For InHO2 (Pmn2_1), the question is which strain along [001] under uniaxial stress gives a transverse strain of -0.658 % within 0.080 %. Each run is a PBEsol calculation in VASP 6.6.1. Calculations are available only at -3, -1.5, +1.5 and +3 %.

First run: -1.5 %, giving 0.475 %.

The current result is too high, and a crystal that is stretched in one direction usually shrinks across it. The search therefore moves to +1.5 %. This gives -0.445 %.

Right direction, not far enough: the next run is at +3 %, giving -0.825 %.

The target of -0.658 % lies between the results for +1.5 % and +3 %, which are neighbouring settings, but neither result is within the tolerance. The closest is +3 %, with -0.825 %. A straight line between the two results reaches the target at about +2.3 %.